# Tuning the minimum direct gap of MgScS2I (I-4m2) by biaxial strain in the (001) plane

Looking for the biaxial strain in the (001) plane that gives MgScS2I (I-4m2) a minimum direct gap of 2.078 eV (within 0.006 eV). Using PBEsol in Quantum ESPRESSO 7.5. The available settings are -1.5, -0.75, 0, +0.75 and +1.5 %. Nothing in between can be run.

Run 1, at -0.75 %, gives 2.160 eV. Over the target. A second setting is needed, +0.75 %. Result is 2.103 eV. From a straight line through the last two results: about +1.41 %. Nearest setting, +1.5 %, gives 2.074 eV. This is within the tolerance of the target. The search ends.